The task here is to find the biaxial strain in the (001) plane that brings the maximum instantaneous d-shell moment of MnN (I4/mmm) to 3.660 μB, with a tolerance of 0.020 μB. The answer comes from calculations with PBEsol+DMFT using w2dynamics. Before these calculations, the structures had been relaxed with another method, PBEsol. The calculations assume a paramagnet at 600 K. Calculations are available only at the following settings: -1, 0, +1 and +2 %.

The search begins at 0 %, where the result is 3.540 μB. This lies below the target. To learn which way the value moves, we add a run at +2 %, and it gives 3.738 μB. From a straight line through the two most recent results, the target lies at about +1.2 %. So the next run is at +1 %, the nearest available setting. It gives 3.651 μB. With this, the target of 3.660 μB is met within the tolerance, and the search is complete.